## Matching a wanted Debye temperature within crystals of space group Pm-3m that contain oxygen

The aim is to find, among 13 crystals of space group Pm-3m that contain oxygen, one with a Debye temperature of 475 K to within 10 K. Each candidate is calculated in turn with PBEsol in Quantum ESPRESSO.

For each candidate, the volume per atom is known from earlier calculations and is shown below.

<table>
<tr><th>candidate</th><th>volume per atom (Å³)</th></tr>
<tr><td>Na3AgO</td><td>19.5</td></tr>
<tr><td>BaSr3O4</td><td>18.0</td></tr>
<tr><td>BaMg3O4</td><td>13.7</td></tr>
<tr><td>Sc3InO</td><td>16.9</td></tr>
<tr><td>Sc3GaO</td><td>15.9</td></tr>
<tr><td>Na3IO</td><td>20.4</td></tr>
<tr><td>SrCd3O4</td><td>13.9</td></tr>
<tr><td>Ca4SO3</td><td>16.1</td></tr>
<tr><td>CaMg3O4</td><td>10.7</td></tr>
<tr><td>Ca3SiO</td><td>20.2</td></tr>
<tr><td>NbO</td><td>12.3</td></tr>
<tr><td>Mg3CdO4</td><td>10.6</td></tr>
<tr><td>SrCa3O4</td><td>14.5</td></tr>
</table>

Earlier results for crystals of space group Pm-3m that contain oxygen show that those with a larger volume per atom mostly have a lower Debye temperature. This guides the choice of candidates.

1. The calculation for Na3AgO, the first candidate, yields a Debye temperature of 298 K.
2. The value is short of the target, so we pick Ca4SO3, whose volume per atom is smaller at 16.1 Å³. The calculation gives 589 K.
3. Linear estimate from the last two results: a volume per atom of about 17.4 Å³. The nearest remaining candidate, Sc3InO at 16.9 Å³, gives 474 K.

The target is met by Sc3InO, at 474 K.